So, for HfPtSi (half-Heusler): which biaxial strain in the (111) plane brings its density to 11.84 g/cm³, to within 0.02 g/cm³? We'll work it out with PBEsol, using Quantum ESPRESSO 7.5. We can only run it at -1.5, -0.75, 0, +0.75 and +1.5 %, so those are the settings to pick from.

We start at -1.5 % and get 12.26 g/cm³. The value so far is too high, and we know that stretching a crystal usually lowers its density. That points us to 0 %, which gives 12.05 g/cm³. A linear estimate based on the last two runs says about +1.50 %. The nearest setting we have is +1.5 %, giving 11.84 g/cm³. That lands inside the tolerance around the target of 11.84 g/cm³, so we stop.